## Finding the pressure at which NaBrF (I4/mmm) reaches the wanted band gap

This report tracks a search for the pressure that brings the band gap of NaBrF (I4/mmm) to 3.33 eV within 0.03 eV, using G0W0@PBE in VASP. Structures come from an earlier relaxation with LDA. Only the settings 0, 1.5, 3 and 4.5 GPa are available for runs.

Run 1 at 0 GPa gives 3.42 eV. Since the first run, at an extreme setting, came out too high, settings on only one side are left. Next: 3 GPa, giving 3.19 eV.

A straight line through the last two runs reaches the target at about 1.2 GPa. The nearest available setting, 1.5 GPa, gives 3.27 eV. Outcome: no suitable setting. The results for the neighbours 0 GPa and 1.5 GPa enclose 3.33 eV, both outside the tolerance. 1.5 GPa is closest, giving 3.27 eV. The line through both results meets the target at roughly 0.9 GPa.